16 crystals that contain tin are candidates. Target band gap: 1.94 eV, within 0.09 eV. Each is calculated in turn with PBEsol in GPAW. Structures were relaxed beforehand with r2SCAN.

Known mean atomic mass of the candidates:

```
candidate,structure,mean atomic mass (u)
SiGeSn2Se8,Pmmm,81
ZnSnN2,Ima2,53
Si5Sn,Imm2,43
ZrHfSn2S8,C2/m,64
LaTiAlSnO6,F-43m,43
AgAuSn8,C222,125
Si2GeSnO8,Pm,31
SiGe2Sn,I-42d,73
Rb4Au7Sn2,R-3m,151
Rb2SnBr6,Fm-3m,85
ZnSnPbSe4,I-4,101
Cd2GeSn2O8,C2/m,51
GeSn2Pb4C,P3m1,144
MgSnO3,Cmcm,38
Cu2ZnSnSe4,Pmm2,78
Ba2TiSnO6,P4/mmm,54
```

Among crystals that contain tin, a higher mean atomic mass has mostly gone with a smaller band gap in earlier results. The choice follows this. The first candidate, SiGe2Sn, gives 0.35 eV. That is too low, so the next candidate has a lower mean atomic mass: Si2GeSnO8, with 31 u. It gives 2.15 eV. Linear estimate from the last two results: mean atomic mass about 36 u. Closest remaining is MgSnO3, at 38 u, giving 1.91 eV. 1.91 eV for MgSnO3 meets the target of 1.94 eV, after three runs.